To see where the strain normal to the plane of AuPtSn8 (C222) comes to 1.347 % within 0.200 %, I varied the biaxial strain in the (010) plane and calculated each case with PBE in CP2K 2026.2. Any run I do has to be at one of -2.4, -1.2, +1.2 and +2.4 %, as no other settings are possible.

Starting at -2.4 %, I got a value of 2.412 %.

The last result was too high, and since a crystal that is stretched in a plane usually gets thinner across it, +1.2 % was the sensible next setting. That run gave -0.895 %.

Following a straight line through the last two results, I expected the target near -1.2 %. So I tried -1.2 %, the nearest setting, and got 1.343 %.

That falls within the tolerance, so I did not need further runs. It took three runs in all.